The task is to find which of 14 crystals that contain zinc has a formation energy of -1.5975 eV/atom, within 0.0700 eV/atom. The formation energy is calculated for one candidate at a time with PBEsol in VASP.

Earlier calculations provide the mean nearest-neighbour distance for the candidates as follows.

```json
[
  {"candidate": "Zn2TeSe (P-4m2)", "mean nearest-neighbour distance (Å)": 2.507},
  {"candidate": "Ca2ZnCdO4 (P4/mmm)", "mean nearest-neighbour distance (Å)": 2.318},
  {"candidate": "Zn3Te2Se (P-3m1)", "mean nearest-neighbour distance (Å)": 2.738},
  {"candidate": "Ti3TaZn2Si2 (Cmcm)", "mean nearest-neighbour distance (Å)": 2.630},
  {"candidate": "Zn2Cd2Ge3SnO12 (R3)", "mean nearest-neighbour distance (Å)": 1.955},
  {"candidate": "TbZn2Ga (Heusler)", "mean nearest-neighbour distance (Å)": 2.838},
  {"candidate": "ZnSiSb2 (P4/mmm)", "mean nearest-neighbour distance (Å)": 2.988},
  {"candidate": "MgZn5Se6 (Pmm2)", "mean nearest-neighbour distance (Å)": 2.451},
  {"candidate": "MgZn2Cd3S6 (P3m1)", "mean nearest-neighbour distance (Å)": 2.410},
  {"candidate": "ZnAgPO4 (I-4)", "mean nearest-neighbour distance (Å)": 1.721},
  {"candidate": "Zn2AuGe (F-43m)", "mean nearest-neighbour distance (Å)": 2.774},
  {"candidate": "Ac2ZnHg (Heusler)", "mean nearest-neighbour distance (Å)": 3.388},
  {"candidate": "Zn4Si3GeN8 (P1)", "mean nearest-neighbour distance (Å)": 1.823},
  {"candidate": "ScZn2Ru (Heusler)", "mean nearest-neighbour distance (Å)": 2.683}
]
```

Among crystals that contain zinc, a larger mean nearest-neighbour distance mostly goes with a higher formation energy, according to earlier results. This guides the choice of candidates. Calculation of MgZn2Cd3S6 comes first and gives -0.7903 eV/atom. To lower the result, the search moves to a smaller mean nearest-neighbour distance, choosing Zn4Si3GeN8 (1.823 Å). Its result is -0.7803 eV/atom. The rule of thumb fails for Zn4Si3GeN8, whose result is further from the target. Other factors besides mean nearest-neighbour distance play a part, and the search continues. With the value too high, ZnAgPO4 follows, with a smaller mean nearest-neighbour distance of 1.721 Å. It yields -1.6440 eV/atom. The result is close enough to the target, and the search stops at this crystal.